# Identification of a crystal with a given band gap from among crystals that contain silver

Using r2SCAN+D3(BJ) in GPAW, the band gap is calculated for one candidate after another, in order to find which of 10 crystals that contain silver reaches 0.451 eV within 0.060 eV. Prior to the calculations, each crystal structure had been relaxed with PBEsol.

The candidates are listed below together with their known mean atomic mass.

| candidate | structure | mean atomic mass (u) |
|---|---|---|
| CsKAgBiBr6 | F-43m | 97 |
| Li4CuAgAu2O4 | Fmm2 | 55 |
| Cs2Ag2Br3Cl3 | Fmm2 | 83 |
| ZnAg2SnS4 | I-42m | 66 |
| CdAgN | P-6m2 | 78 |
| LiAgCl2 | R3m | 46 |
| CsKAgBiI4Br2 | I-4m2 | 116 |
| InAg | P4/mmm | 111 |
| Al2Cu2Ag2Au3 | P3m1 | 110 |
| In5AgS8 | F-43m | 67 |

The choice is guided by earlier results for crystals that contain silver: where the mean atomic mass is higher, the band gap mostly takes a smaller value.

For CdAgN, the first candidate, the calculation gives 0.000 eV.

Since the value is too low, a candidate with a lower mean atomic mass is chosen, namely ZnAg2SnS4 (66 u). The calculation gives 0.564 eV.

A straight line through the last two results puts the target at a mean atomic mass of about 68 u. Of the crystals left, In5AgS8 comes nearest, with 67 u. It gives 0.476 eV.

This crystal is therefore the one sought, and the search ends.